For Ti2SeS3 (single layer), the strain along a shortest lattice vector under uniaxial stress is sought at which the minimum direct gap equals 0.604 eV to within 0.020 eV. The minimum direct gap is calculated with LDA using GPAW. Calculations could be carried out only at the following settings: -1, 0, +1 and +2 %.

At −1 %, the result was 0.205 eV.

Because the first run was made at the extreme setting and its result was too low, the search can proceed in one direction only. The run at 0 % followed and gave 0.348 eV.

According to a linear estimate based on the last two runs, the target lies at about +1.8 %. The nearest possible setting is +2 %, and it gave 0.609 eV.

The target is thus met within the tolerance, and the search concludes.